The aim is to find, among 13 crystals that contain silicon, a crystal whose density is 8.51 g/cm³ to within 0.40 g/cm³. Candidates are calculated one after another using SevenNet-l3i5 in SevenNet. For all candidates, the mean atomic mass is available in advance, as follows.

```
candidate    structure  mean atomic mass (u)
CoPdSi2           Pmmn                  55.4
SiGeO4          P6_3mc                  27.5
TaSi2C3           Imm2                  45.5
HfWSiC             R3m                 100.6
Si7Ge3Sn2           Cm                  54.3
TiSi3O8            R3m                  21.7
Hf2Nb2Si3Ge         Pm                  87.5
TiCd2SiO6       P4/mmm                  39.7
Cu2SiSnO4        P-3m1                  42.2
Ta3Co3SiGe2      P-62m                  99.2
Ti2SiC            R-3m                  34.0
Si2GeSnO8           Pm                  31.3
WSiC2           P6_3mc                  59.0
```

In earlier results for crystals that contain silicon, the mean atomic mass and the density mostly rise together, so that a higher mean atomic mass tends to accompany a higher density. This informs the choice of candidate. The first result, for Si2GeSnO8, is 5.48 g/cm³. Since the value falls short of the target, the next candidate has a higher mean atomic mass. This is CoPdSi2 (55.4 u), which yields 7.32 g/cm³. Being too low, the last result points to a higher mean atomic mass. WSiC2, with 59.0 u, is calculated next and gives 8.55 g/cm³. Since the value is sufficiently close to the target of 8.51 g/cm³, this is the crystal that was being looked for. The search required three runs.